Which of 14 films that contain zinc has a work function of 6.026 eV, within 0.060 eV? To find out, we run r2SCAN calculations in the unnamed plane-wave code, one candidate per run. We can write down the mean nearest-neighbour distance for each candidate, since earlier calculations already give it:

| candidate | crystal structure | film | mean nearest-neighbour distance (Å) |
|---|---|---|---|
| ScZnPd(100) | Cmcm | 6.4 Å | 2.65 |
| ZnCuAgPt(110) | – | 9 Å, Ag at the surface | 2.60 |
| ZnCdO2(010) | Pmn2_1 | 12.2 Å | 1.98 |
| MgZnO2(100) | Cmmm | 7.8 Å | 1.89 |
| Hf4ZnCuPt2(110) | – | 9 Å, Zn at the surface | 2.77 |
| ZnCu(11-20) | R-3m | 7.9 Å | 2.49 |
| Sr3Zn3Au11Pd4(100) | – | 11 Å, Pd at the surface | 2.74 |
| CaZnNiP2(100) | I-4m2 | 5.8 Å | 2.42 |
| BaZnGaPt(11-20) | R3m | 8.8 Å | 2.70 |
| Ca5Zn4Co6Si10(100) | – | 10 Å, Zn at the surface | 2.43 |
| ZnGaCuIr(100) | – | 10 Å, Cu at the surface | 2.54 |
| ZnAuPd2(101) | – | 9 Å, Au at the surface | 2.58 |
| Zn2InTe3(001) | – | 9 Å, Zn at the surface | 2.82 |
| MgZnCuP2(11-20) | – | 8 Å, Cu at the surface | 2.36 |

Because earlier results for films that contain zinc show a larger mean nearest-neighbour distance mostly paired with a smaller work function, the mean nearest-neighbour distance guides which candidate to try. The first candidate is ZnAuPd2(101), and it gives 5.199 eV. The result lies below the target. The next candidate therefore has a smaller mean nearest-neighbour distance, namely MgZnCuP2(11-20) at 2.36 Å, and gives 4.986 eV. That didn't go as expected. With MgZnCuP2(11-20) we landed further from the target, so clearly the mean nearest-neighbour distance isn't all that matters. Since the value is below the target, a candidate with a smaller mean nearest-neighbour distance follows: ZnCdO2(010), at 1.98 Å. Result: 5.529 eV. Below the target. Next is MgZnO2(100), whose mean nearest-neighbour distance is smaller at 1.89 Å, giving 6.046 eV. Finally, MgZnO2(100) comes out at 6.046 eV, close enough to 6.026 eV, and we stop after four runs.